For Ti3SiB2 (P6_3/mmc), the question is which biaxial strain in the (0001) plane brings the strain normal to the plane to 0.8 %, within 0.1 %. Runs with PBE in VASP 6.6.1 settle it. For this question the available settings are -1.6, -0.8, +0.8 and +1.6 %, and the answer must be drawn from among them.

The first run, at -1.6 %, gives 1.3 %. It helps here to recall that a crystal that is stretched in a plane usually gets thinner across it. The value obtained so far is too high, so the next run uses +0.8 %, on the side this indicates, and yields -0.7 %. A straight line through the last two runs reaches the target at about -1.00 %. The nearest setting available is -0.8 %, which gives 0.7 %. The target of 0.8 % is thus met within the tolerance, and the search ends.